We want a crystal with a band gap of 5.65 eV, to within 0.20 eV, from a list of 10 crystals that contain caesium. The calculations, with PBEsol in CP2K, go one candidate at a time. The atomic positions and cell shapes come from an earlier relaxation with r2SCAN, a different method from the one used for the values themselves. The following table shows the mean atomic mass of each candidate, a property available before the search begins.

| candidate | structure | mean atomic mass (u) |
|---|---|---|
| Cs2PdI6 | I4/mmm | 126 |
| Cs2SnBr3Cl3 | R-3m | 81 |
| CsAsF6 | R-3 | 40 |
| Cs2O | Pnnm | 94 |
| CsSrCl3 | cubic perovskite | 65 |
| Cs2O | R-3m | 94 |
| Cs2SnBr3Cl3 | R3m | 81 |
| Cs2NaBiCl6 | Fm-3m | 71 |
| CsKF2 | P4/mmm | 53 |
| CsCu2Cl3 | Cmcm | 61 |

Among crystals that contain caesium, a higher mean atomic mass has mostly gone together with a smaller band gap in earlier results, and the search makes use of this. Starting with Cs2SnBr3Cl3 (R-3m), we find a band gap of 1.78 eV. To bring the value up toward the target, we take CsAsF6, with a lower mean atomic mass of 40 u. Its result is 5.61 eV. The target of 5.65 eV has now been reached closely enough, and this crystal ends the search after two runs.